For TaS2 (single layer), the mean nearest-neighbour distance is to be brought to 2.4606 Å within 0.0020 Å by choosing the biaxial strain in its plane. Runs use MS2 in GPAW. The choice is restricted to -2, -1, 0, +1 and +2 %.

The first run, at 0 %, gives 2.4700 Å.

−2 % is tried next because the value so far is too high and stretching a crystal usually moves its atoms apart. The result is 2.4539 Å.

A straight line through the last two runs reaches the target at about −1.2 %. The nearest available setting, −1 %, gives 2.4618 Å.

This lies close enough to the target of 2.4606 Å, and the search stops after three runs.